The aim is to find the biaxial strain in the (11-20) plane at which CdZnS2 (P3m1) has a density of 4.60 g/cm³, to within 0.01 g/cm³. Calculations were carried out with LDA in SIESTA 5.4.2. The available settings are limited to 0, +1.5, +3 and +4.5 %.

Starting at +4.5 %, the calculation returns 4.44 g/cm³.

The result up to this point is too low. Given that stretching a crystal usually lowers its density, the setting +1.5 % is taken next, and it gives 4.59 g/cm³.

The tolerance is satisfied with this run, which concludes the search after two runs.